Calculations with PBE in Quantum ESPRESSO 7.5 are used to find the thickness of a film with (110) faces that brings the ionisation energy of AlP (zinc blende) to 5.78 eV, within 0.02 eV. Calculations are available only at the following settings: 3.9, 7.8, 11.7 and 15.6 Å.

The first run, at 11.7 Å, gives 5.73 eV.

The result lies below the target, and one run cannot show which way to move. The run at 7.8 Å gives 5.78 eV. With this value inside the tolerance, the search is complete after two runs.